The aim here is to find, among 8 sheets that contain aluminium, one with an ionisation energy of 5.82 eV to within 0.08 eV. Each candidate is calculated in turn using PBEsol in SIESTA 5.4.2. Each candidate's band gap has been calculated before, and the values are gathered here.

| candidate | band gap (eV) |
|---|---|
| Al3GaTe2SeS | 1.8 |
| Al4Te2SeS | 1.7 |
| LiAlBr4 | 3.1 |
| LiAlI4 | 1.5 |
| AlCl3 | 5.4 |
| AlClO | 6.0 |
| Al2SeS | 2.0 |
| LiAlCl4 | 4.6 |

For sheets that contain aluminium, a larger band gap has mostly gone along with a higher ionisation energy in earlier results. That trend guides which candidate to try. The first candidate is LiAlCl4, with an ionisation energy of 7.51 eV. Too high, so a smaller band gap is called for. The next choice is LiAlI4, at 1.5 eV, and it yields 5.81 eV. So this crystal is the one sought, found in two runs.